## Finding a crystal with a chosen minimum direct gap among crystals that contain fluorine

The question is which of 14 crystals that contain fluorine has a minimum direct gap of 8.101 eV, within 0.300 eV. The minimum direct gap is calculated with GLLB-SC in GPAW 26.7.0, one candidate at a time. Before these calculations, the structures had been relaxed with a different method, PBEsol.

The mean atomic mass is already known for every candidate, as listed below.

```
candidate	structure	mean atomic mass (u)
SrCdF4	P4/nmm	46.0
PbF2	P4_12_12	81.7
KHF2	I4/mcm	19.5
CsCaF3	cubic perovskite	46.0
KAsF6	R-3	28.5
K2SiF6	Fm-3m	24.5
LiAsF6	R-3	24.5
CdSnF6	R-3	43.1
Cs2SiF6	Fm-3m	45.3
CsRbSnF6	P3m1	50.1
BaZnCl2F2	R-3m	51.9
Tl2SiF6	Fm-3m	61.2
Rb2SiF6	Fm-3m	34.8
ZnCd2F6	Immm	44.9
```

Earlier results for crystals that contain fluorine show that those with a higher mean atomic mass mostly have a smaller minimum direct gap. That is a useful guide when choosing the next candidate. The calculation for CsRbSnF6, the first candidate, gives 9.511 eV. To bring the value down, the next candidate needs a higher mean atomic mass. That is Tl2SiF6, with 61.2 u, which gives 8.090 eV. So this crystal is the one, found after two runs.